To find the biaxial strain in the (10-10) plane that gives HfW2MoN4 (P-3m1) a density of 13.45 g/cm³ (within 0.04 g/cm³), I ran a series of PBE calculations in VASP. Runs can be set up at -1.5, 0, +1.5 and +3 %, but not at any setting other than these.

Starting at 0 %, the calculation gives 13.71 g/cm³. The value so far is too high. Since stretching a crystal usually lowers its density, the next setting to try is +3 %, which gives 13.18 g/cm³. Drawing a straight line through the last two points puts the target near +1.5 %. I used +1.5 %, the closest available setting, and got 13.44 g/cm³. That is within tolerance of the target, so the search stops here.